Picking a crystal with a set ionisation energy from films with (010) faces

Here the task is to pick, out of 12 films with (010) faces, one whose ionisation energy is 6.168 eV, within 0.200 eV. Each candidate is run separately with HSEsol in the unnamed plane-wave code. Before these runs, all structures were relaxed with PBEsol.

The table below lists the band gap of each candidate, as known from earlier calculations.

```json
[
  {"candidate": "NaLi2Sc3N3Cl3(010)", "crystal structure": "Cm", "film": "5.0 Å", "band gap (eV)": 3.08},
  {"candidate": "NbAlO4(010)", "crystal structure": "Pnc2", "film": "11.5 Å", "band gap (eV)": 4.47},
  {"candidate": "In2Ag3BiO6(010)", "crystal structure": "C2/m", "film": "15.3 Å", "band gap (eV)": 2.51},
  {"candidate": "YScN2(010)", "crystal structure": "C2/m", "film": "6.6 Å", "band gap (eV)": 1.90},
  {"candidate": "BaSrZn2S2O2(010)", "crystal structure": "Amm2", "film": "7.7 Å", "band gap (eV)": 3.18},
  {"candidate": "ZrTiPb2O6(010)", "crystal structure": "Amm2", "film": "12.0 Å", "band gap (eV)": 3.43},
  {"candidate": "TiPtSi(010)", "crystal structure": "Pnma", "film": "3.8 Å", "band gap (eV)": 0.21},
  {"candidate": "HfTiO4(010)", "crystal structure": "Pc", "film": "14.8 Å", "band gap (eV)": 4.58},
  {"candidate": "Sc3AlN4(010)", "crystal structure": "C2/m", "film": "4.6 Å", "band gap (eV)": 1.23},
  {"candidate": "VTlO3(010)", "crystal structure": "Pbcm", "film": "21.9 Å", "band gap (eV)": 3.84},
  {"candidate": "GaIn2Sb2As(010)", "crystal structure": "Imm2", "film": "13.3 Å", "band gap (eV)": 0.55},
  {"candidate": "Na2Ag3Cl5(010)", "crystal structure": "C2/m", "film": "7.9 Å", "band gap (eV)": 3.37}
]
```

Among films with (010) faces, a larger band gap mostly goes with a higher ionisation energy, at least in earlier results. That is a useful guide here. First up is Sc3AlN4(010), which gives 4.003 eV. Too low. Moving to a larger band gap, the next candidate is BaSrZn2S2O2(010) at 3.18 eV, giving 5.334 eV. The last two results, joined by a straight line, reach the target at a band gap of about 4.40 eV. So next is NbAlO4(010), with 4.47 eV, giving 8.412 eV. From a linear estimate, the target should be near a band gap of 3.53 eV. Among the remaining crystals, ZrTiPb2O6(010) (3.43 eV) is closest and gives 6.240 eV. Close enough: this is the crystal that was wanted.